Among 10 crystals that contain selenium, I want the one whose longitudinal speed of sound comes to 3.62 km/s within 0.05 km/s. The longitudinal speed of sound is calculated with MACE-MPA-0+D3(BJ) in MACE, candidate by candidate. For each candidate the mean nearest-neighbour distance is already known from earlier calculations, as follows.

\begin{tabular}{lr}
\hline
candidate & mean nearest-neighbour distance (Å) \\
\hline
ZnSe (wurtzite) & 2.4597 \\
TiPtSe2S2 (P2/m) & 2.4465 \\
TeSe3O12 (P-1) & 1.8501 \\
Mg2Cd6Te3Se4S (Cm) & 2.6211 \\
ZnCd4TeSe4 (R3m) & 2.6200 \\
Li4Ga3InSe8 (R3m) & 2.4089 \\
Be3Cd3Se5S (P3m1) & 2.3224 \\
NaAl2AgSe4 (I-4) & 2.4738 \\
NbAg3Te3Se (R3m) & 2.6177 \\
Na4TiZn2SnSe6S2 (Cm) & 2.5041 \\
\hline
\end{tabular}

For crystals that contain selenium, earlier results suggest that the longitudinal speed of sound is mostly lower where the mean nearest-neighbour distance is larger. I pick candidates on that basis.

First candidate: ZnCd4TeSe4. Its longitudinal speed of sound comes out as 3.32 km/s. The result is too low. Next is NbAg3Te3Se, with a mean nearest-neighbour distance of 2.6177 Å, which is smaller. It gives 2.66 km/s. The result for NbAg3Te3Se moved away from the target, against the rule of thumb, so mean nearest-neighbour distance is not all that counts. I carry on. Since the value is too low, I pick Li4Ga3InSe8, whose mean nearest-neighbour distance is smaller at 2.4089 Å. Result: 3.59 km/s. This is the crystal I was looking for, and the search ends after three runs.